**Target volume per atom in crystals of space group I-42m**

Using r2SCAN+D3(BJ) in GPAW, the volume per atom is calculated for candidates from 10 crystals of space group I-42m in turn until one lies within 0.3 Å³ of 26.2 Å³. For each candidate, the mean atomic mass is available in advance:

| candidate | mean atomic mass (u) |
|---|---|
| AlCd2AuSe4 | 95.6 |
| Al4As3P | 45.5 |
| ZnBe3O4 | 19.6 |
| ZnGa2S4 | 47.6 |
| LiAlCd2Se4 | 71.8 |
| AlCd2AgSe4 | 84.4 |
| CdAu2SiTe4 | 130.6 |
| Al4SbAs3 | 56.8 |
| CdCu2SiTe4 | 97.2 |
| Si3GeS8 | 34.4 |

In earlier results for crystals of space group I-42m, the mean atomic mass and the volume per atom mostly rise together: a higher mean atomic mass comes with a larger volume per atom. This is used to select candidates.

The first candidate is ZnBe3O4, with a volume per atom of 7.9 Å³. The result is too low, so the next candidate has a higher mean atomic mass: CdAu2SiTe4, at 130.6 u. It gives 30.3 Å³. On a linear estimate, the target corresponds to a mean atomic mass of about 110.3 u. Among the candidates not yet tried, CdCu2SiTe4 is closest with 97.2 u. Its result is 27.4 Å³. Fitting a straight line to the last two points gives a target mean atomic mass near 83.4 u. AlCd2AgSe4, with 84.4 u, is the nearest candidate left and gives 26.3 Å³. This crystal is the one that was looked for, and the search ends here.